The question here is which pressure gives MgO (rock salt) a band gap of 5.98 eV, within 0.01 eV. We calculate the band gap with r2SCAN+D4, using VASP. We can only run the calculations at 0, 1.5, 3 and 4.5 GPa.

The search starts at 0 GPa, where the result is 5.80 eV. I start at one end of the range, and the result falls short. This leaves settings on one side only. With 3 GPa, the value becomes 5.98 eV. This meets the target of 5.98 eV within the tolerance, and the search finishes after two runs.